To find the pressure at which Cr2FeRuN (P4/mmm) has a lattice parameter c of 3.6718 Å (within 0.0008 Å), calculations were run with PBEsol using GPAW. The data set contains runs for 0, 1.5, 3 and 4.5 GPa, and for no other settings.

Starting at 0 GPa, the calculation gives 3.6834 Å. At this point the value is too high. The search continues on the side given by the fact that pressure usually shortens the lattice parameters, which leads to 1.5 GPa and a result of 3.6777 Å. Following a straight line through the two most recent runs, the target would be met at roughly 3.1 GPa. At 3 GPa, the nearest setting, the result is 3.6720 Å. This meets the target of 3.6718 Å within the tolerance. The search took three runs in total.